Using the unnamed code with PBE, I went through 10 crystals that contain tin one at a time to find one with a mean nearest-neighbour distance of 2.3052 Å, within 0.0400 Å. For reference, the mean atomic mass of each candidate, known beforehand:

```
candidate    structure  mean atomic mass (u)
CdSnTeS            R3m                    98
Ba2ZrSnO6       P4/mmm                    58
In3Cu2Au2Sn       Pmm2                   123
LaGdGe2Sn2       I-4m2                   113
ZrSnO4            P2_1                    46
Hf4GeSnN8           Pm                    73
Ge2Sn2C             Cm                    79
Si2GeSn            R3m                    62
Sn3Bi2           P-3m1                   155
Sn2Pb2N3F3        Pmmm                    75
```

Earlier results for crystals that contain tin show that those with a higher mean atomic mass mostly have a larger mean nearest-neighbour distance as well. That guides which candidate to try. Starting with ZrSnO4, the calculated mean nearest-neighbour distance is 1.9528 Å. That's too low, so next is a crystal with a higher mean atomic mass: Sn2Pb2N3F3, at 75 u. It gives 2.2804 Å. So this crystal is the one, and no further candidates need checking.